Setting the lattice parameter a of Ga6As5P (Cm) through the share of Ga replaced by In

For Ga6As5P (Cm), we look for the share of Ga replaced by In giving a lattice parameter a of 6.897 Å, accepting results within 0.030 Å. The calculations use PBEsol in VASP 6.6.1. The workflow supports runs at the following settings only: 0, 16.7, 50, 83.3 and 100 %.

The search begins with a run at 100 %. The result is 7.416 Å.

The first run used a setting at the end of the available range, and its result was too high. Only settings on one side therefore remain, and the next to try is 83.3 %, which gives 7.325 Å.

A linear estimate from the last two results puts the target at roughly 5 %, so the next run is at 0 %. It gives 6.884 Å.

As this falls within the tolerance, the search is complete after three runs.